To find a crystal with a band gap of 1.15 eV within 0.05 eV among 8 crystals of space group P3m1 that contain sulfur, candidates are calculated one after another with WC in GPAW. The crystal structures had been relaxed beforehand with PBE. Known values of mean atomic mass for the candidates are as follows.

```json
[
  {"candidate": "Mg2Zn3Hg3S8", "mean atomic mass (u)": 69},
  {"candidate": "Zn2SeS", "mean atomic mass (u)": 60},
  {"candidate": "Cd4Te2SeS", "mean atomic mass (u)": 102},
  {"candidate": "CdHgSeS", "mean atomic mass (u)": 106},
  {"candidate": "ZnPbSeS", "mean atomic mass (u)": 96},
  {"candidate": "MgCd5Se3S3", "mean atomic mass (u)": 77},
  {"candidate": "MgHg5Se3S3", "mean atomic mass (u)": 113},
  {"candidate": "Ge3TeSeS", "mean atomic mass (u)": 76}
]
```

Earlier results for crystals of space group P3m1 that contain sulfur show that those with a higher mean atomic mass mostly have a smaller band gap, and this guides the choice of candidates.

Calculation starts with Cd4Te2SeS, whose band gap comes out at 0.00 eV.

This is too low, so a crystal with a lower mean atomic mass is next: Zn2SeS, with 60 u. It gives 1.24 eV.

Following a straight line through the two latest results, the target lies at a mean atomic mass near 63 u, so Mg2Zn3Hg3S8 (69 u), the nearest remaining candidate, is tried and gives 0.36 eV.

After three runs, the search stops short of its aim. The accumulated results and the guiding rule place the mean atomic mass of the wanted crystal between 60 u and 69 u. None of the remaining candidates lies in that interval, and the nearest value obtained was 1.24 eV, for Zn2SeS.